The question considered here is at which share of Cd replaced by Zn the band gap of CdTe (zinc blende) reaches 1.22 eV, to within 0.05 eV. It is answered by calculations with LDA in CP2K. Calculations can be performed only at the following settings: 0, 25, 50, 75 and 100 %.

Starting at 100 %, one obtains 1.38 eV. The next run uses 50 % and gives 0.91 eV. It was chosen because the first run, at a setting at one end of the range, had given a value that was too high, which left only settings on one side. According to a straight line through the last two points, the target lies at about 83 %. Of the available settings, 75 % is nearest. It yields 1.12 eV. No available setting meets the tolerance. The results for 75 % and 100 %, which are neighbours, enclose the target of 1.22 eV, and linear interpolation between them places it at about 85 %. The nearest result is that of 75 %, namely 1.12 eV.

The following table gives all runs in the order in which they were made.

```json
[
  {"share replaced (%)": 100, "band gap (eV)": 1.38},
  {"share replaced (%)": 50, "band gap (eV)": 0.91},
  {"share replaced (%)": 75, "band gap (eV)": 1.12}
]
```